### Ag2I3 (R-3c): finding the pressure that gives a chosen lattice parameter a

For Ag2I3 (R-3c), the aim is a lattice parameter a of 7.30 Å within 0.01 Å. The pressure is varied, and each setting is calculated with r2SCAN in VASP 6.6.1. The available settings for this search are 0, 1.5, 3 and 4.5 GPa, so the answer has to be taken from these alone.

The initial setting is 0 GPa, and it gives 7.40 Å. Because pressure usually shortens the lattice parameters, a result that is too high tells us which side of the range to try next. We therefore choose 3 GPa and obtain 7.21 Å. A straight line through the last two runs reaches the target at about 1.6 GPa. The nearest available setting is 1.5 GPa, which gives 7.30 Å. Since this matches the target of 7.30 Å within the tolerance, no further runs are needed.